The aim is to find the pressure at which the Fermi velocity of AlRu (CsCl type) reaches 5.58 ×10⁵ m/s, within 0.01 ×10⁵ m/s. This is determined by calculations with revPBE in Elk. The geometries were taken from an earlier relaxation with r2SCAN. Of all conceivable settings, runs are possible only at 0, 2, 4 and 6 GPa.

An initial calculation at 0 GPa resulted in 5.52 ×10⁵ m/s. The first run was made at the extreme end of the available settings, and its result was too low. Only settings on one side therefore remain, and 4 GPa was taken next. It gave 5.63 ×10⁵ m/s. A straight line through the last two runs reaches the target at about 2.2 GPa. The nearest available setting, 2 GPa, gave 5.58 ×10⁵ m/s. The target of 5.58 ×10⁵ m/s is thereby met within the tolerance, and the search was stopped.